The aim here is to find the pressure for which Sb2CO5 (Imm2) has a density of 5.53 g/cm³, to within 0.01 g/cm³. Calculations were carried out with VASP at the PBE+D3(BJ) level. Runs are available at 0, 1.5, 3 and 4.5 GPa and at no other settings.

At 0 GPa, the calculated value is 5.34 g/cm³.

The current value is too low. As pressure raises the density, the appropriate next setting is 3 GPa, and this yields 5.52 g/cm³.

As this falls within the tolerance, the search stops, having taken two runs in total.